The aim is a crystal with a formation energy of -0.66 eV/atom, within 0.10 eV/atom, chosen from 12 crystals that contain vanadium. Candidates are calculated one by one with PBEsol in Quantum ESPRESSO 7.5.

From earlier calculations I already know the mean nearest-neighbour distance of each candidate:

```
candidate      structure  mean nearest-neighbour distance (Å)
VCrB4               Immm                               1.8956
VCoSi       half-Heusler                               2.3212
VB2               P6/mmm                               1.9070
V2Al5             P4/mbm                               2.6621
V2GaAgO6          P4/mmm                               2.0212
Ti2V2PdSi3          Pmmm                               2.5493
HfVO4              I-4m2                               1.9464
TiV2W            Heusler                               2.6491
ZrHfV2O8            C222                               1.9437
VAlO4               Cmcm                               1.7378
VO2                 C2/m                               1.8039
V2CuHO6               R3                               1.6773
```

For crystals that contain vanadium, I know from earlier results that the formation energy mostly rises with the mean nearest-neighbour distance. Where I need a higher formation energy, I pick a candidate whose mean nearest-neighbour distance is larger.

1. For HfVO4, the first candidate, I find -2.93 eV/atom.
2. Too low, then. I move to V2Al5, whose mean nearest-neighbour distance is larger at 2.6621 Å, and get -0.20 eV/atom.
3. From a linear estimate based on the last two results, the target should lie near a mean nearest-neighbour distance of 2.5415 Å. The closest remaining candidate is Ti2V2PdSi3 (2.5493 Å). It gives -0.54 eV/atom.
4. Too high, then. I move to VCoSi, whose mean nearest-neighbour distance is smaller at 2.3212 Å, and get -0.59 eV/atom.

The result lies within the tolerance of the target, which makes this the crystal I wanted.